Adjusting strain along [001] under uniaxial stress to set the volume per atom of CdO (rock salt)

This search determines the strain along [001] under uniaxial stress that brings the volume per atom of CdO (rock salt) to 13.42 Å³, within 0.01 Å³. Calculations use optB88-vdW and are performed in VASP 6.6.1. Runs are available only at the following settings: -4.5, -3, -1.5 and 0 %.

The first run is made at 0 % and gives 13.48 Å³.

Because stretching a crystal usually gives it more volume, and the value obtained so far is too high, the search moves to -3 %. This run gives 13.37 Å³.

From a linear estimate the target lies at about -1.6 %. At -1.5 %, the nearest available setting, the value is 13.42 Å³.

The result agrees with the target of 13.42 Å³ within the tolerance. The search is complete after three runs.